We want to find the pressure at which NiAs (NiAs type) has a volume per atom of 13.126 Å³, to within 0.050 Å³. The calculations are done with LDA in GPAW 26.7.0. For this question, only the settings 0, 5, 10 and 15 GPa are open to us in the runs.

We begin with 0 GPa, which yields 13.522 Å³. Known from physics: pressure lowers the volume per atom. With the current value too high, the search moves to 5 GPa and obtains 13.145 Å³. This lies within the tolerance around the target of 13.126 Å³, so the search ends after two runs.